Calculations with PBEsol in SIESTA 5.4.2 were run to find the biaxial strain in the (001) plane that brought the volume per atom of K2Au3 (Immm) to 26.36 Å³ within 0.09 Å³. The available runs covered 0, +1.2, +2.4 and +3.6 %, and nothing in between or beyond.

The first run, at 0 %, gave 26.10 Å³. The last result was too low. The next setting, +2.4 %, was chosen on the side indicated by the fact that stretching a crystal usually gives it more volume. It gave 26.92 Å³. By linear estimate from the two latest runs, the target lay near +0.8 %. The next run used +1.2 % and gave 26.53 Å³. Between the neighbouring settings 0 % and +1.2 % the result crossed 26.36 Å³, but no available setting came within the tolerance. The best result was 26.53 Å³, from +1.2 %. A linear estimate placed the crossing near +0.7 %.